Adjusting share of Na replaced by Li to set the band gap of NaNO2 (Imm2)

The question was at which share of Na replaced by Li the band gap of NaNO2 (Imm2) reached 2.17 eV, within 0.01 eV. It was answered with PBE calculations in Quantum ESPRESSO 7.5. Runs were available for 0, 33.3, 66.7 and 100 %, and only for these.

Starting at 0 %, the calculation returned 2.46 eV. With the first run at the end of the range and its value too high, only one direction was left to search. The run at 33.3 % followed and returned 2.26 eV.

A further step in the same direction, to 66.7 %, gave 2.22 eV. The step had been in the right direction but too short. The next run, at 100 %, went further and gave 2.18 eV. The result lay within the tolerance of the target, so no further runs were made.